At which strain along [0001] under uniaxial stress does the band gap of CdS (wurtzite) reach 1.123 eV, within 0.001 eV? PBEsol calculations in the unnamed code are used to find out. Runs are available only at -2, -1, 0, +1 and +2 %.

At 0 %, the starting point, the result is 1.093 eV. Too low, but one run gives no direction. A second run at +2 % yields 1.021 eV. From the last two runs, a straight line places the target at roughly -0.8 %, so the nearest available setting, -1 %, is run next and gives 1.123 eV. The value falls inside the tolerance, and the search ends here.